Task: find the strain along [100] under uniaxial stress at which the minimum direct gap of K2S2ClO4F (Pm) reaches 2.648 eV, within 0.010 eV. Each run calculates the minimum direct gap with HSE06@PBE in GPAW 26.7.0. Before these calculations, each structure was relaxed with PBEsol. Runs are possible only at -3, -2, -1 and 0 %.

The first run, at 0 %, gives 2.807 eV. The value from the first run, made at an end of the range, is too high. The settings left all lie on one side. The next run uses -1 % and yields 2.740 eV.

A straight line through the last two runs reaches the target at about -2.4 %. The nearest available setting, -2 %, gives 2.674 eV. The last step went the right way but not far enough, so the next run is at -3 %, further on. It gives 2.607 eV. Between -3 % and -2 %, two neighbouring settings, the result passes 2.648 eV without either run falling within the tolerance. The best available setting is -2 %, with 2.674 eV, and a linear estimate puts the target at about -2.4 %.